We want to find, among 12 crystals of space group Immm, one whose bulk modulus is 157.7 GPa to within 10.0 GPa. Each candidate is calculated in turn with PET-OMAD-S in UPET. The table below lists the mean nearest-neighbour distance of each candidate, taken from earlier calculations.

| candidate | mean nearest-neighbour distance (Å) |
|---|---|
| Nb5C2N3 | 2.1773 |
| Sc2TeS2 | 2.6095 |
| YSc2In2N5 | 2.2729 |
| W3SiO8 | 1.8568 |
| Sc3Al2N5 | 2.1043 |
| Zr3Hf2C2N3 | 2.2648 |
| Ca2CuO3 | 2.0345 |
| HfSn3O8 | 2.0676 |
| Hf2TiC3 | 2.2329 |
| SiGe3O8 | 1.8306 |
| YIn4N5 | 2.3206 |
| Ba5Se4S | 3.2393 |

Earlier results for crystals of space group Immm show that those with a larger mean nearest-neighbour distance mostly have a lower bulk modulus. This guides the choice of the next candidate.

We begin with Ba5Se4S, which gives 39.4 GPa. That falls short, so a crystal with a smaller mean nearest-neighbour distance is next. For Sc2TeS2, with a mean nearest-neighbour distance of 2.6095 Å, we find 49.7 GPa. The value lies below the target, so the next candidate should have a smaller mean nearest-neighbour distance. We choose Sc3Al2N5 (2.1043 Å) and obtain 217.6 GPa. A linear estimate from the last two results suggests a mean nearest-neighbour distance near 2.2845 Å. The closest remaining candidate is YSc2In2N5, at 2.2729 Å, which yields 179.5 GPa. The last two results, taken along a straight line, point to a mean nearest-neighbour distance of about 2.3694 Å. Among those left, YIn4N5 with 2.3206 Å is nearest, and it gives 158.7 GPa. That settles the search: this crystal is the one that was looked for.